Finding a crystal with the right ionisation energy among films that contain cadmium

Among 11 films that contain cadmium, we are looking for one with an ionisation energy of 5.71 eV, within 0.07 eV. We compute the ionisation energy for one crystal after another, using LDA in SIESTA 5.4.2.

Here is the band gap for each candidate, known from earlier calculations:

| candidate | crystal structure | film | band gap (eV) |
|---|---|---|---|
| CdHgS2(11-20) | R3m | 6.2 Å | 1.5 |
| CdSe(110) | zinc blende | 4.3 Å | 2.0 |
| Mg2ZnCdO4(001) | – | 12 Å, Cd at the surface | 0.6 |
| ZnCd2Te2S(010) | Imm2 | 8.6 Å | 1.1 |
| Cd2TeS(110) | – | 9 Å, S at the surface | 1.1 |
| MgCdTeS(11-20) | R3m | 4.3 Å | 2.7 |
| BaCd2Sb2(10-11) | – | 7 Å, Ba at the surface | 0.6 |
| Zn3Cd2F10(001) | – | 8 Å, Cd at the surface | 3.0 |
| CdSnAs2(11-20) | R-3m | 4.0 Å | 1.0 |
| CdHgSeS(11-20) | P3m1 | 6.4 Å | 1.7 |
| MgCdS2(11-20) | P3m1 | 4.0 Å | 3.1 |

To choose the next candidate, we lean on earlier results for films that contain cadmium, which show that those with a larger band gap mostly have a higher ionisation energy.

1. Starting with CdSe(110), the ionisation energy is 5.98 eV.
2. Too high. CdHgSeS(11-20), whose band gap is 1.7 eV, is smaller in band gap and gives 5.80 eV.
3. If we draw a straight line through the last two points, the target sits near a band gap of 1.6 eV. The nearest remaining candidate is CdHgS2(11-20), at 1.5 eV, which gives 5.67 eV.

So this crystal is the one we wanted, and we are done.